**How to set the biaxial strain in the (001) plane so that CeO2 (fluorite) reaches a chosen minimum direct gap**

At what biaxial strain in the (001) plane does CeO2 (fluorite) reach a minimum direct gap of 3.83 eV, to within 0.01 eV? Calculations with HSEsol in VASP 6.6.1 can settle this. Before these calculations, the structures had been relaxed with a different method, PBEsol. The choice is limited to -2.4, -1.6, -0.8 and 0 %, so any answer has to be one of those.

Starting at 0 %, the run gives 3.73 eV.

Since the opening run sat at an extreme of the available settings and fell short, there is only one direction left to go. The next choice is therefore −1.6 %, which gives 3.80 eV.

A straight line through the last two runs reaches the target at about −2.29 %. The nearest available setting is −2.4 %, which gives 3.83 eV.

That meets the target within the tolerance, and the search ends here.